Matching a required band gap within crystals of three elements

For 15 crystals of three elements, the band gap is computed one by one with PBE0@PBE using GPAW 26.7.0, until a value of 2.580 eV within 0.100 eV is found. The calculations were performed on structures previously relaxed at the PBE+D3(BJ) level.

The mean atomic mass of each candidate is already known and is listed below.

```
candidate        mean atomic mass (u)
Bi2I3Br3 (Cm)                     130
Sn4Se3S5 (Cm)                      73
In4Se3S (P-6m2)                    91
SiSnS4 (P2/m)                      46
InB7N8 (Amm2)                      19
Al2SeS (P-6m2)                     41
AlBN2 (P-3m1)                      16
AlB7N8 (Cmm2)                      13
Ag4I3Cl (P3m1)                    106
Sn2Se3S (P-3m1)                    84
MgSnO2 (P4mm)                      44
MoTeS (Cm)                         85
Sn3Se2S4 (P3m1)                    71
Sb7AsS12 (Pm)                      66
LiAsO3 (R3m)                       26
```

Earlier results for crystals of three elements show that a higher mean atomic mass mostly goes with a smaller band gap. This is used to guide the choice of candidates.

Starting with In4Se3S, the result is 1.651 eV. The value falls short of the target. Next, Sb7AsS12 is chosen for its lower mean atomic mass (66 u), and 2.237 eV is obtained. By a straight line through the last two points, the target lies near a mean atomic mass of 51 u. SiSnS4, with 46 u, comes closest and gives 1.996 eV. For SiSnS4, the rule of thumb fails, as the result departs from the target. Other factors besides the mean atomic mass must play a part, and the search proceeds. Since the result is too low, a lower mean atomic mass is required. The candidate LiAsO3 (26 u) gives 3.150 eV. A straight line through the last two results puts the target at a mean atomic mass of about 36 u. Of the candidates left, Al2SeS comes nearest, at 41 u. It gives 2.652 eV. The search is ended here, since this crystal is the one sought. It was found after five runs.